**Screening crystals that contain nitrogen by shear modulus**

The goal here is to find, among 11 crystals that contain nitrogen, one with a shear modulus of 105.4 GPa, within 5.0 GPa. Candidates were calculated one after another with PET-OMAD-S in UPET 0.3.1. Earlier calculations give the following values of formation energy for the candidates.

| candidate | formation energy (eV/atom) |
|---|---|
| Ti4C3N (Pm-3m) | -1.2282 |
| Zr2Nb3C2N3 (Cm) | -1.2090 |
| Ga2In2AsN3 (Pm) | -0.1491 |
| Sc5InN6 (P2/m) | -1.7037 |
| TiV2N (P4/nmm) | -0.9969 |
| AlB3N4 (P-43m) | -1.1104 |
| ZrHfTiN3 (P3m1) | -1.9357 |
| ZrNb7N8 (Pmmm) | -1.2780 |
| Sc6Al3GaN10 (Amm2) | -1.5713 |
| AlGa4P4N (R3m) | -0.3922 |
| GaAlN2 (I-42d) | -1.0429 |

For crystals that contain nitrogen, previous calculations suggest a simple rule: where the formation energy is higher, the shear modulus is mostly lower. The next candidate is picked accordingly.

The search begins with Ga2In2AsN3, which gives 41.2 GPa. The result lies below the target. We therefore moved to a lower formation energy and tried TiV2N (-0.9969 eV/atom), which gives 72.1 GPa. A straight-line estimate through the last two results lands at a formation energy of about -1.9105 eV/atom. Since ZrHfTiN3, at -1.9357 eV/atom, is closest among the rest, it was run next and gave 142.1 GPa. The last two results, joined by a straight line, suggest a formation energy of about -1.4435 eV/atom. The nearest candidate still available is Sc6Al3GaN10 at -1.5713 eV/atom. It gives 161.8 GPa. With Sc6Al3GaN10 the value went the wrong way, contrary to the rule of thumb. Clearly the formation energy does not decide everything, and the search goes on. Since the value is too high, the next candidate should have a higher formation energy. That is GaAlN2, at -1.0429 eV/atom, and it yields 106.7 GPa. The search is finished: this is the crystal that was sought, found after five runs.